A search of lead-doped crystals for a given substitution energy

Given 9 lead-doped crystals, we look for one whose substitution energy equals 2.67 eV within 0.06 eV, calculating candidates one by one with PBE in GPAW 26.7.0.

Values of change in volume per atom for the candidates, known from earlier calculations, are given in the table.

| candidate | crystal structure | defect | change in volume (%) |
|---|---|---|---|
| GaInAs2 | R3m | Pb-doped, cell of 28 atoms | 2.9 |
| Ti5C2N3 | C2/m | Pb-doped, cell of 30 atoms | 3.6 |
| AlInAs2 | P-4m2 | Pb-doped, +3% biaxial strain in the (001) plane, cell of 32 atoms | 1.9 |
| V2AlC | P6_3/mmc | Pb-doped, cell of 32 atoms | 2.2 |
| CaAl2Si2 | P-3m1 | Pb-doped, cell of 30 atoms | 2.3 |
| Li3PSe4 | I-42m | Pb-doped, cell of 32 atoms | 5.0 |
| NaBiTe2 | R-3m | Pb-doped, cell of 28 atoms | −0.1 |
| AlInP2 | R3m | Pb-doped, cell of 28 atoms | 1.5 |
| Al3CuRu | I4mm | Pb-doped, cell of 25 atoms | 3.9 |

The choice is guided by a trend seen in earlier results for lead-doped crystals: a larger change in volume per atom mostly comes with a higher substitution energy.

The first candidate is Pb-doped V2AlC. Its substitution energy comes out as 1.68 eV.

This is too low, so a crystal with a larger change in volume per atom is tried next: Pb-doped GaInAs2, whose change in volume per atom is 2.9 %. It gives 1.11 eV.

Contrary to the expected trend, Pb-doped GaInAs2 lies further from the target. The change in volume per atom alone does not decide the outcome, and we proceed. Since the result is too low, we chose Pb-doped Al3CuRu, whose change in volume per atom is larger at 3.9 %, and obtained 2.52 eV.

The result is below target, so a larger change in volume per atom is called for. Pb-doped Li3PSe4 has 5.0 % and comes out at 2.65 eV.

The result meets the target of 2.67 eV, so this is the crystal that was looked for.